What pressure gives YNiSb (half-Heusler) the density we want?

The aim is to find the pressure that gives YNiSb (half-Heusler) a density of 7.122 g/cm³, within 0.010 g/cm³. This is worked out with a series of calculations using rSCAN in GPAW. The choice is limited to the settings that can actually be calculated, namely 0, 1, 2 and 3 GPa.

The search opens at 0 GPa, with a result of 7.084 g/cm³.

With the current value too low, we can use a simple physical fact. Pressure raises the density. Following this, the search moves to 2 GPa and obtains 7.224 g/cm³.

A straight line through the last two runs reaches the target at about 0.5 GPa. The nearest available setting is 1 GPa, which gives 7.155 g/cm³.

The target of 7.122 g/cm³ turns out to lie in a gap between two neighbouring settings, 0 GPa and 1 GPa. Neither result is within the tolerance, so no setting qualifies. The closer one is 1 GPa, with 7.155 g/cm³, and a straight-line estimate between them places the target at about 0.5 GPa.

All of the runs mentioned so far are collected below, in the order they were done.

| pressure (GPa) | density (g/cm³) |
|---|---|
| 0 | 7.084 |
| 2 | 7.224 |
| 1 | 7.155 |